## Which of the crystals that contain silver has the wanted minimum direct gap

Which of 9 crystals that contain silver has a minimum direct gap of 2.116 eV, within 0.070 eV? We calculate the minimum direct gap one candidate at a time with HSE03 in the unnamed code. All crystal structures had been relaxed with PBE before these calculations.

The mean atomic mass of each candidate is already known:

```
candidate,structure,mean atomic mass (u)
CoAgO2,P6_3/mmc,49.7
GaAgO2,P6_3/mmc,52.4
YAgO2,P6_3/mmc,57.2
CuAg3I4,P-43m,111.8
BaZrAg2Te4,Cmm2,119.3
LaTi2AgO6,P4/mmm,43.9
LaAgO2,I4_1/amd,69.7
GaInAg2O4,P-6m2,58.0
ScAgO2,P6_3/mmc,46.2
```

We use a trend from earlier results for crystals that contain silver: where the mean atomic mass is higher, the minimum direct gap is mostly smaller.

1. First candidate: GaAgO2, with 2.947 eV.
2. Above target. LaAgO2 has a higher mean atomic mass, 69.7 u, and gives 2.456 eV.
3. Too high. Next is CuAg3I4, whose mean atomic mass is higher, at 111.8 u. The result is 2.222 eV.
4. This is too high, so we pick a crystal with a higher mean atomic mass: BaZrAg2Te4, at 119.3 u. It gives 2.070 eV.

This is the crystal we wanted. We stop here.